Setting the minimum direct gap of K4ZnP2 (R-3m) by biaxial strain in the (0001) plane

For K4ZnP2 (R-3m), the biaxial strain in the (0001) plane is sought that brings the minimum direct gap to 1.08 eV, within 0.01 eV, using PBE calculations in Quantum ESPRESSO. The geometries used here were relaxed with PBEsol in an earlier step. Only the settings 0, +1.5, +3 and +4.5 % can be computed.

Run one, at 0 %: 1.14 eV. An extreme setting was tried first and returned a value above the target. The search continues on the one side left, with +3 %, which gives 1.02 eV.

A straight line through the two latest results meets the target near +1.5 %, so the next run uses +1.5 % and gives 1.08 eV. This matches the target within the tolerance. The search ends here, after three runs.